The aim is the biaxial strain in the (0001) plane at which CrSe2 (CdI2 type) has a mean nearest-neighbour distance of 2.4776 Å, within 0.0020 Å. Runs with rev-vdW-DF2 in VASP 6.6.1 are used to find it. The available settings are limited to -3, -1.5, 0, +1.5 and +3 %.

A first calculation at -3 % yields 2.4615 Å.

It is known that stretching a crystal usually moves its atoms apart. The value so far being too low, 0 % was chosen next and gave 2.4787 Å.

The value is close enough to the target, so no further run is needed. The search took two runs.

Interpolating between the runs places exactly 2.4776 Å at about -0.19 %.